The isotropic strain at which SiO2 (rutile) reaches the wanted band gap

I looked for the isotropic strain at which SiO2 (rutile) has a band gap of 5.6 eV, within 0.1 eV. The runs used PBE in the unnamed code. Keep in mind that the settings are limited to -3, -2.4, -1.2 and 0 %.

The starting point was 0 %, which gave 5.0 eV.

Since the first setting sits at the edge of the range and fell short, only one direction is open. I ran −1.2 % next. The result is 5.6 eV. This lies within the tolerance of the target. The search took two runs.